The question is at which strain along [11-20] under uniaxial stress the volume per atom of TiCr3Al2C2 (P3m1) reaches 11.464 Å³, within 0.020 Å³. Calculations with PBEsol in Quantum ESPRESSO 7.5 answer it. Runs are available only at -2.4, -1.2, 0, +1.2 and +2.4 %.

The first run, at 0 %, gives 11.393 Å³. The last result was too low. The next setting was chosen on the side indicated by a known effect. That effect is that stretching a crystal usually gives it more volume. With +2.4 %, the value is 11.547 Å³.

A linear estimate from the last two runs puts the target near +1.1 %. The closest setting is +1.2 %, which gives 11.471 Å³. This is within the tolerance of the target, so the search stops.

All runs are listed below in the order they were made.

```
strain (%),volume per atom (Å³)
0,11.393
2.4,11.547
1.2,11.471
```